We look for the share of Mg replaced by Zn that gives Mg3Al2N4 (C2/c) a formation energy of -0.79 eV/atom, within 0.02 eV/atom. Each run is a PBEsol calculation in VASP 6.6.1. Runs were possible at a fixed set of settings only. These were 0, 16.7, 50, 83.3 and 100 %.

The first run is at 16.7 %. It gives -0.97 eV/atom.

That is too low. One run does not show which way to go, so we try 83.3 %. It gives -0.63 eV/atom.

A linear estimate puts the target at roughly 52 %. We try 50 %, the nearest setting, and get -0.79 eV/atom.

The value is within the tolerance. No further runs are needed.